Which of 13 crystals of four elements has a net spin moment per atom of 0.71 μB, within 0.07 μB? The net spin moment per atom is computed one candidate at a time with PBE in SIESTA. The structures were relaxed with PBEsol beforehand. Previous calculations provide the density of states near the Fermi level for each candidate, listed below.

```
candidate    structure  DOS within 0.2 eV of the Fermi level (states/eV per atom)
Sr2FeWO6         Fm-3m                                                      0.189
La2TiFeO6        Fm-3m                                                      0.246
Fe5Co3NiPt        Amm2                                                      0.924
MnCoNi5Au         Pmmm                                                      1.103
Mn2CoCuGe2       P-6m2                                                      0.673
K2MnAgF6         Fm-3m                                                      0.204
ScTi2BiO6       P4/mmm                                                      0.763
Fe5Co2Ni2Pd     P4/mmm                                                      1.078
La2TiCoO6       P4/mmm                                                      0.160
Cs2NaMnF6        Fm-3m                                                      0.495
FeCoCuPd          Pmmm                                                      0.797
Fe2Co2BC            Pm                                                      0.818
FeCuTeSe           R3m                                                      0.663
```

Going by past results for crystals of four elements, those with a higher density of states near the Fermi level mostly show a larger net spin moment per atom, and the candidate is chosen accordingly.

1. Sr2FeWO6 goes first and gives a net spin moment per atom of 0.40 μB.
2. As the value fell short of the target, La2TiFeO6, whose density of states near the Fermi level is higher at 0.246 states/eV per atom, was calculated next and gave 0.40 μB.
3. Fell short. Next, Cs2NaMnF6, whose density of states near the Fermi level is higher at 0.495 states/eV per atom, gives 0.40 μB.
4. Too low. A higher density of states near the Fermi level should help, so the next candidate is Mn2CoCuGe2, with a density of states near the Fermi level of 0.673 states/eV per atom. It gives 0.95 μB.
5. Joining the last two results by a straight line, the target falls at a density of states near the Fermi level of about 0.595 states/eV per atom. Next is FeCuTeSe, at 0.663 states/eV per atom: 0.72 μB.

That is the one, so no further candidates need to be checked.